# Matching a target band gap within crystals of 5 elements

Goal: among 11 crystals of 5 elements, one with a band gap of 3.0 eV, within 0.1 eV. Candidates run one by one with revTPSS in VASP 6.6.1. Relaxation of the structures was done earlier, with r2SCAN. Each candidate with its known mean atomic mass:

```
candidate       structure  mean atomic mass (u)
Zn4Cd2SnPbTe8          Pm                 114.6
YNbSiGeO8           I-4m2                  34.2
Zn4Hg2Te4SeS           C2                 107.0
SrCaZrHfO6          F-43m                  49.3
MnGeSb2TeSe4           Cm                  90.5
SrCaHfSnO6          F-43m                  52.1
BaAg2GeSeS3            Cm                  75.1
NiPd3Pt2Si2Ge          Pm                  99.7
MgZn3Si2Ge2O12         P1                  30.7
GePbSb2TeSe4           Cm                 107.4
KSrNbBiO6           F-43m                  52.5
```

Among crystals of 5 elements, a higher mean atomic mass has mostly gone with a smaller band gap in earlier results. The choice follows this.

Beginning with MnGeSb2TeSe4, the result is 0.0 eV. The value lies below the target, and a candidate with a lower mean atomic mass is taken: MgZn3Si2Ge2O12 (30.7 u), which gives 3.1 eV. Done: MgZn3Si2Ge2O12 gives 3.1 eV, in two runs.